The task is to find, among 12 crystals that contain silicon, a crystal whose effective electron mass is 0.49 mₑ within 0.01 mₑ. Each candidate is calculated in turn with r2SCAN, using the unnamed code.

For each candidate the minimum direct gap has been calculated before, and the values are listed in the table.

| candidate | minimum direct gap (eV) |
|---|---|
| Zn3Si2GeP6 (C2) | 0.973 |
| LuScSi2O7 (C2) | 5.377 |
| CdCu2SiSeS3 (Cm) | 1.243 |
| SiGeSnO6 (P1) | 3.833 |
| Si3GeO8 (P2/m) | 4.887 |
| HfSiGe2O8 (C2/m) | 3.167 |
| TiCd2SiO6 (Fm-3m) | 1.266 |
| Tl2SiF6 (Fm-3m) | 5.373 |
| Ca2SiGeN4 (I-4) | 4.314 |
| MgZnSi2O6 (R3) | 5.618 |
| SiGeSn2O8 (I-4m2) | 2.517 |
| HfSi2SnO8 (I-4m2) | 3.677 |

Previous results for crystals that contain silicon suggest that a larger minimum direct gap generally accompanies a larger effective electron mass. The choice of candidate is guided by this.

Starting with Ca2SiGeN4, the calculation gives 0.36 mₑ.

Too low, so a larger minimum direct gap is wanted. We take Si3GeO8 (4.887 eV), which yields 0.49 mₑ.

This is the crystal that meets the target of 0.49 mₑ, and we stop after two runs.